The question was which share of S replaced by Se gave BaS2 (C2/c) a band gap of 1.50 eV, within 0.05 eV. It was answered with calculations using PBEsol in VASP 6.6.1. The workflow allowed runs at 0, 25, 50, 75 and 100 % and at no other settings.

Starting at 100 %, the calculated value was 0.54 eV. The first run sat at one end of the range of settings and fell short of the target. With settings left on one side only, 75 % was chosen next. It gave 0.61 eV.

Since the last step had not gone far enough, the next run went on to 50 %. It gave 0.95 eV. Following a straight line through the last two points, the target was expected at about 10 %. The next run, at 0 %, gave 1.49 eV. This was within the tolerance of the target, and the search ended after four runs.